**Finding the pressure at which SrTi2PbO6 (P4/mmm) reaches a target lattice parameter c**

This search targets a lattice parameter c of 7.8616 Å (within 0.0070 Å) for SrTi2PbO6 (P4/mmm) by varying the pressure. All runs use r2SCAN in VASP 6.6.1. The settings available to me were 0, 3, 6, 9 and 12 GPa, and I have no results in between.

At 6 GPa, the first calculation yields 7.7801 Å. At this point my result was too low. It is known that pressure usually shortens the lattice parameters, so the next setting I chose was 0 GPa, and it yielded 7.8577 Å. This matches the target of 7.8616 Å within the tolerance, so I stopped the search after two runs.